## The minimum direct gap of crystals of space group Fm-3m and the search for a target value

Which of 15 crystals of space group Fm-3m has a minimum direct gap of 2.8 eV, within 0.2 eV? This is found by calculations with HSE06@PBE in GPAW, one candidate at a time. A separate method, PBE, was used earlier to relax the structures.

The candidates are listed below, with their known mean atomic mass.

| candidate | mean atomic mass (u) |
|---|---|
| Sr6BiSbN2 | 88.45 |
| Sr6BiAsN2 | 83.76 |
| Cs2TlBiCl6 | 89.19 |
| CsRbCd2F6 | 55.72 |
| Sr6BiPN2 | 79.37 |
| Ba2LaNbO6 | 60.25 |
| Sr2ZnWO6 | 52.05 |
| Cs2YAgCl6 | 67.53 |
| Cs2RbYCl6 | 65.29 |
| KLaHf2O6 | 63.10 |
| CsTlF3 | 78.86 |
| Li3As | 23.94 |
| Rb2ZrCl6 | 52.76 |
| Ba2TaBiO6 | 76.06 |
| Tl3SbCl6 | 94.76 |

Earlier results for crystals of space group Fm-3m show that those with a higher mean atomic mass mostly have a smaller minimum direct gap. This is used to guide the choice.

The search begins with Cs2RbYCl6. It gives 6.2 eV.

This is too high. So a crystal with a higher mean atomic mass is taken next: Tl3SbCl6, with 94.76 u. It gives 2.0 eV.

The target is placed at a mean atomic mass of about 89.15 u by a straight line. The nearest candidate left is Cs2TlBiCl6, with 89.19 u. It gives 2.8 eV.

The target of 2.8 eV is met by this crystal. The search stops here.